## Volume per atom among crystals of two elements

In this part we want to find which of 10 crystals of two elements has a volume per atom of 8.31 Å³, within 0.50 Å³. The volume per atom is calculated for one candidate at a time with RPBE+D3(BJ) in VASP 6.6.1.

To guide the search, the table shows the known mean atomic mass of each candidate.

| candidate | structure | mean atomic mass (u) |
|---|---|---|
| GaAs | zinc blende | 72 |
| TaN | P-62m | 97 |
| InAs | zinc blende | 95 |
| TaN | NiAs type | 97 |
| SiC | zinc blende | 20 |
| NiO | rock salt | 37 |
| HfO2 | P4_2/nmc | 70 |
| MgO | rock salt | 20 |
| SnO2 | P4_2/mnm | 50 |
| Fe2O3 | R-3c | 32 |

Among crystals of two elements, earlier results show that a larger volume per atom is mostly found where the mean atomic mass is higher. This guided our choice.

We started with NiO, which gives 8.99 Å³. This is higher than we want, so we went to Fe2O3, whose mean atomic mass of 32 u is lower. We get 8.50 Å³. This matches 8.31 Å³ within the tolerance, so the search is over.